**Searching crystals that contain oxygen for a chosen effective electron mass**

We look for a crystal among 14 crystals that contain oxygen with an effective electron mass of 0.26 mₑ, to within 0.06 mₑ. Each candidate is calculated separately, using PBEsol in VASP. All structures were first relaxed with r2SCAN and then used as they were. Earlier calculations give the minimum direct gap of each candidate, listed in the table below.

```json
[
  {"candidate": "LuInO3", "structure": "R-3c", "minimum direct gap (eV)": 1.349},
  {"candidate": "Ba2HfPbO6", "structure": "P4/mmm", "minimum direct gap (eV)": 0.787},
  {"candidate": "ZrSnO3", "structure": "P4mm", "minimum direct gap (eV)": 2.066},
  {"candidate": "Ti2ZnGeO6", "structure": "R3", "minimum direct gap (eV)": 1.792},
  {"candidate": "ZrHf2TiO8", "structure": "R3m", "minimum direct gap (eV)": 2.024},
  {"candidate": "HfAl2PbO6", "structure": "P4/mmm", "minimum direct gap (eV)": 2.982},
  {"candidate": "Ba4Sn5PbO15", "structure": "P4/mmm", "minimum direct gap (eV)": 1.404},
  {"candidate": "SrHfAl2O6", "structure": "P4/mmm", "minimum direct gap (eV)": 2.705},
  {"candidate": "HfAl2SnO6", "structure": "P4/mmm", "minimum direct gap (eV)": 2.168},
  {"candidate": "BaSrZr2O6", "structure": "Pmm2", "minimum direct gap (eV)": 3.452},
  {"candidate": "ScInO3", "structure": "R-3c", "minimum direct gap (eV)": 1.925},
  {"candidate": "Sr3Hf2O7", "structure": "I4/mmm", "minimum direct gap (eV)": 3.784},
  {"candidate": "Ba4CaSn5O15", "structure": "P4/mmm", "minimum direct gap (eV)": 1.482},
  {"candidate": "Ba2TiSnO6", "structure": "Pmm2", "minimum direct gap (eV)": 2.453}
]
```

To choose the next candidate, the workflow relies on earlier results for crystals that contain oxygen: in these, a larger minimum direct gap mostly comes with a larger effective electron mass.

The first candidate is HfAl2SnO6, and its effective electron mass comes out as 0.47 mₑ. Too high, so we choose a smaller minimum direct gap. The next candidate is ScInO3 (1.925 eV), which gives 0.33 mₑ. Fitting a straight line to the last two results places the target at a minimum direct gap of about 1.803 eV. Ti2ZnGeO6, at 1.792 eV, is the closest of those left, and its result is 1.81 mₑ. Against the rule of thumb, Ti2ZnGeO6 takes us further from the target. Clearly other factors matter besides the minimum direct gap, so the search continues. Since the value is too high, we pick LuInO3, whose minimum direct gap is smaller at 1.349 eV. The calculation gives 0.26 mₑ. That settles it after four runs: this crystal is the one we were looking for.